At which pressure does the band gap of MgO (wurtzite) come to 5.817 eV, within 0.010 eV? This is determined from G0W0@PBE calculations carried out in ABINIT. All values refer to crystal structures that had been relaxed with PBEsol in an earlier step. The set of settings at which runs are possible is limited to 0, 1.5, 3, 4.5 and 6 GPa.

The first run, at 0 GPa, gives 5.655 eV. The search began at an extreme of the available settings. The value obtained there was too low, which leaves only settings on one side. Of these, 3 GPa is taken next and gives 5.815 eV. Since this is within the tolerance, the search terminates here, having required two runs.